**Band gap of GaInP2 (R3m) as a function of biaxial strain in the (0001) plane**

Sought: the biaxial strain in the (0001) plane that gives GaInP2 (R3m) a band gap of 0.50 eV, within 0.01 eV. All runs were made with PBE in CP2K. No settings other than -0.75, 0, +0.75 and +1.5 % were considered in the calculations.

The first run, at 0 %, gives 0.47 eV.

As the value is too low and a single run gives no direction, a further run at -0.75 % is required. It gives 0.50 eV.

The deviation from the target is within the tolerance. The search was therefore closed.